The search seeks, among 8 films with (100) faces that contain selenium, one with an electron affinity of 3.824 eV to within 0.040 eV, calculating each candidate in turn with PBE in Quantum ESPRESSO. All structures are those obtained by prior relaxation with PBEsol.

Earlier calculations give the following band gaps for the candidates.

```
candidate        crystal structure                     film  band gap (eV)
BaSeO3(100)                 P2_1/m                    8.9 Å            4.0
Bi2Se2O(100)                P4/nmm                    8.1 Å            0.8
Pb2SeS(100)                 Pmn2_1                    8.6 Å            1.1
Hf2SeO3(100)                     –  10 Å, Se at the surface            0.9
Pb5Te2Se3(100)                C2/m                   12.7 Å            1.0
Sc2GeTe3Se(100)               Imm2                    8.6 Å            0.4
Pb5TeSe4(100)                 C2/m                   12.6 Å            0.7
Pb3TeSeS(100)                 I4mm                    8.7 Å            0.7
```

Among films with (100) faces that contain selenium, a larger band gap has mostly gone with a smaller electron affinity in earlier results. The choice of candidates follows this rule.

The first candidate, Hf2SeO3(100), gives an electron affinity of 4.755 eV. To lower the result, Pb2SeS(100), with a larger band gap of 1.1 eV, is calculated next: 3.427 eV. Too low, so the search turns to a smaller band gap, choosing Pb5Te2Se3(100) (1.0 eV), which gives 3.813 eV. This meets the target of 3.824 eV within the tolerance, so the crystal is the one looked for.